To find the thickness of a film with (11-20) faces at which the mean nearest-neighbour distance of ZnCdO2 (R3m) comes to 1.9555 Å within 0.0010 Å, we ran PBEsol calculations in SIESTA. Runs were only possible at 5, 6.7, 8.4 and 10.1 Å.

The first run, at 10.1 Å, gave 1.9844 Å. After the first run at the end of the range gave too high a value, the only settings left were on one side of it. We ran 6.7 Å next. The result was 1.9662 Å. The change was in the right direction and not large enough, so the next run went further, to 5 Å, giving 1.9557 Å. It lay within the tolerance, and the search stopped there.